Calculations with r2SCAN in VASP were run on one candidate at a time to find which of 9 crystals that contain barium had a mean nearest-neighbour distance of 2.1904 Å, within 0.0200 Å. For each candidate, the mean atomic mass was known beforehand:

| candidate | structure | mean atomic mass (u) |
|---|---|---|
| Ba4TiRuO8 | Cmmm | 59.0 |
| Ba2ZrTiO6 | Pmm2 | 51.0 |
| Ba2WMoO8 | I-4 | 56.9 |
| Ba3SnO4 | Amm2 | 74.3 |
| Ba2PdF6 | I4/mmm | 55.0 |
| Ba2Sb | I4/mmm | 132.1 |
| BaZn2As2 | I4/mmm | 83.6 |
| BaCaHf2O6 | I-42m | 63.0 |
| BaSrZrVO6 | F-43m | 46.3 |

Among crystals that contain barium, a higher mean atomic mass had mostly gone with a larger mean nearest-neighbour distance in earlier results, and the choice was guided by this.

The first calculation, for Ba3SnO4, gave 2.4276 Å. The value was too high. The search moved to a lower mean atomic mass with BaCaHf2O6 (63.0 u), which gave 2.1846 Å. Its result lay close enough to the target of 2.1904 Å, so this was the crystal that was looked for.